## Finding the biaxial strain in the (0001) plane that gives Ge3N4 (P6_3/m) a desired density

We next determine the biaxial strain in the (0001) plane that gives Ge3N4 (P6_3/m) a density of 5.080 g/cm³, within 0.010 g/cm³, through a series of PBEsol calculations in GPAW 26.7.0. Runs are available at -1.2, 0, +1.2 and +2.4 % and at no other settings.

Beginning at 0 %, we find 5.176 g/cm³. The value so far is too high. Since stretching a crystal usually lowers its density, the next run moved to +2.4 %, which gave 4.988 g/cm³. A straight line through the last two runs reaches the target at about +1.2 %. The nearest available setting is +1.2 %, which gives 5.082 g/cm³. This meets the target of 5.080 g/cm³ within the tolerance, which concludes the search.